A target mean nearest-neighbour distance among crystals of space group Cm

Which of 14 crystals of space group Cm has a mean nearest-neighbour distance of 2.533 Å, within 0.030 Å? We calculate the mean nearest-neighbour distance for one candidate at a time, with LDA in SIESTA.

The mean atomic mass of every candidate is already known. The table lists it.

```
candidate      mean atomic mass (u)
Cd3Te2Se                     111.90
Zn5Te4Se                      91.63
Bi3Sb3Te6SeS2                126.73
ScGa3O6                       35.01
WMoS4                         68.01
Ga2PN                         46.11
AlSb2AsP2                     67.90
AlGa5Sb4As2                   84.37
In2PN                         68.66
MgZn3O4                       35.56
Al2PN                         24.74
Al3Se2S                       45.16
Ge3SnS4                       58.10
Mg2ZnCdS4                     44.33
```

The choice follows a trend from earlier results for crystals of space group Cm: a higher mean atomic mass mostly comes with a larger mean nearest-neighbour distance.

Candidate one is Ga2PN. The calculation gives 2.051 Å. Too low. Zn5Te4Se has a higher mean atomic mass, 91.63 u. Its result is 2.551 Å. Target met: Zn5Te4Se yields 2.551 Å. This takes two runs.